## Target band gap among crystals that contain phosphorus

The 9 crystals that contain phosphorus are searched for a band gap of 2.89 eV, within 0.10 eV, by calculating one candidate at a time with LDA in ABINIT. The crystal structures were relaxed beforehand with r2SCAN+D3(BJ). The table gives the mean atomic mass, already known, for every candidate.

```
candidate  structure  mean atomic mass (u)
PBr3            P6_3                    68
AlB7P8          Pmm2                    22
BPS4            I222                    28
InPS4           I222                    46
InB5P3N3        P3m1                    25
PCl3            P6_3                    34
AlPS4           I222                    31
B6PN5          P-6m2                    14
PI3             P6_3                   103
```

Earlier results for crystals that contain phosphorus show that a higher mean atomic mass mostly goes with a larger band gap. This guides the choice among the candidates.

1. First candidate: InPS4, giving 1.83 eV.
2. Too low, hence a higher mean atomic mass. PBr3, at 68 u, gives 2.85 eV.

The value falls inside the tolerance, so the search stops with this crystal.